Finding the shear strain between [001] and [110] that sets the minimum direct gap of Mg4Se3S (Pm-3m)

At what shear strain between [001] and [110] does the minimum direct gap of Mg4Se3S (Pm-3m) reach 3.323 eV, to within 0.009 eV? We answer this with calculations using PBE0@PBE in GPAW. It should be borne in mind that the atomic positions and cell shapes come from a prior relaxation with PBE. Only the settings 0, +1.2, +2.4 and +3.6 % can be computed. Intermediate values are not available.

A first calculation at 0 % yields 3.446 eV.

The opening run, at an extreme setting, gave too high a value. That leaves settings on a single side. Next is +2.4 %, with a result of 3.327 eV.

This lies within the tolerance, so we are finished after two runs.